Selection among crystals of space group P3m1 by maximum zone-centre phonon frequency without LO shift

Among 14 crystals of space group P3m1, we seek one with a maximum zone-centre phonon frequency without LO shift of 316.09 cm⁻¹ within 20.00 cm⁻¹. The maximum zone-centre phonon frequency without LO shift is calculated for one candidate at a time with SevenNet-l3i5 in SevenNet. Previously calculated values of the bulk modulus are available for all candidates and are reported in the table that follows.

| candidate | bulk modulus (GPa) |
|---|---|
| NbMoN2 | 322 |
| Zn2CdHg3Se6 | 46 |
| CsRbGeF6 | 13 |
| Ta2GeC | 136 |
| Al2InSb2As | 50 |
| TaNbVC3 | 311 |
| Al3CuIr | 143 |
| Zr3VMo2N6 | 295 |
| CoPt2W2Si4 | 178 |
| TaGeSnC | 95 |
| MgHg2SeS2 | 46 |
| AlGa2Sb2As | 42 |
| Cd2Hg2SeS3 | 49 |
| ScInO3 | 121 |

Earlier results for crystals of space group P3m1 show that those with a higher bulk modulus mostly also have a higher maximum zone-centre phonon frequency without LO shift. This tendency guides the choice of candidates.

For the first candidate, MgHg2SeS2, the calculation yields 287.23 cm⁻¹. With the result too low, Al2InSb2As is selected for its higher bulk modulus (50 GPa). Its calculated value is 329.75 cm⁻¹. This crystal is therefore the one sought, and the search ends after two runs.